In this protocol the biaxial strain in the (110) plane is varied until the band gap of Cs2YAgF6 (Fm-3m), calculated with PBE in the unnamed plane-wave code, matches 3.343 eV within 0.009 eV. Within the present set of calculations, the setting can take only the values 0, +1.5, +3 and +4.5 %, and values in between are not accessible.

At 0 %, the starting point of the search, the result is 3.360 eV. The extreme setting used in the first run produced a value that was too high, which leaves only one side of the range open. The run with +1.5 % follows and gives 3.317 eV. The target of 3.343 eV is bracketed by the results for 0 % and +1.5 %, two neighbouring settings, but both remain outside the tolerance. Of the two, 0 % comes closest with 3.360 eV. Linear interpolation suggests that the target would be met at about +0.6 %.